Aim: find the pressure at which ZrZn2 (cubic Laves) has a lattice parameter a of 7.20 Å, within 0.01 Å. Method: PET-MAD-S 1.6, run in UPET 0.3.1. Runs are possible only at 0, 2, 4 and 6 GPa.

The search begins at 0 GPa, which gives 7.33 Å. So far the result is too high. It is known that pressure usually shortens the lattice parameters. The search therefore moves to 2 GPa, which gives 7.28 Å. A straight line through the last two runs reaches the target at about 5.2 GPa. The nearest available setting, 6 GPa, gives 7.20 Å. The result is within the tolerance. The search is complete after three runs.